Using CHGNet 0.3.0+D3(BJ) in the chgnet package, we look for the biaxial strain in the (100) plane at which Bi2Se3 (Pnma) reaches a volume per atom of 26.43 Å³, allowing 0.03 Å³ either way. The available settings are -2, -1, 0, +1 and +2 %, and no others can be run.

At +2 %, the first calculation gives 26.59 Å³. Given that stretching a crystal usually gives it more volume, and with the last value too high, the search moves on to 0 %. That run gives 26.23 Å³. The last two runs, joined by a straight line, point to about +1.1 %. So we take +1 %, the closest available setting, which gives 26.41 Å³. That lands within the tolerance, so we are done after three runs.

Here are all the runs described above, in the order we did them:

| strain (%) | volume per atom (Å³) |
|---|---|
| 2 | 26.59 |
| 0 | 26.23 |
| 1 | 26.41 |